For GaAlN2 (P3m1), the biaxial strain in the (11-20) plane that gives a minimum direct gap of 4.45 eV within 0.01 eV is determined with HSE06@PBE, using GPAW 26.7.0. The geometries used here were obtained from an earlier relaxation with r2SCAN. No settings other than -3, -2, -1 and 0 % can be used for runs.

A value of 4.32 eV results from the initial run at -1 %.

The value falls short of the target. Since the direction is not known from a single run, a second run is made at 0 %, giving 4.23 eV.

A straight-line estimate through the last two points gives about -2.4 %. The nearest available setting is -2 %, and it yields 4.40 eV.

By linear estimate, the target should be reached at about -2.6 %. The next run is therefore made at -3 %, which gives 4.46 eV.

With this, 4.45 eV is reached within the tolerance, and no further setting is tried.

The runs described above are collected in the following table in chronological order.

| strain (%) | minimum direct gap (eV) |
|---|---|
| -1 | 4.32 |
| 0 | 4.23 |
| -2 | 4.40 |
| -3 | 4.46 |